The question addressed here is at which strain along [1-100] under uniaxial stress the volume per atom of P (R-3m) reaches 15.446 Å³, within 0.007 Å³, and it is answered by r2SCAN+D3(BJ) calculations in VASP. Calculations are available only at -1, -0.5, 0, +0.5 and +1 %, so the answer can be given only in terms of these settings.

The search begins at +1 %, where the calculation yields 15.509 Å³. The present value is too high. Given that stretching a crystal usually gives it more volume, the appropriate step is towards +0.5 %, and the run at that setting returned 15.474 Å³. From a straight line through the last two results, the target should be reached at about +0.10 %, and the run at the nearest available setting, 0 %, yields 15.444 Å³. With this value inside the tolerance, the search is complete, having taken three runs in total.

The table below summarises these runs, each listed in its place in the sequence of the work.

| strain (%) | volume per atom (Å³) |
|---|---|
| 1 | 15.509 |
| 0.5 | 15.474 |
| 0 | 15.444 |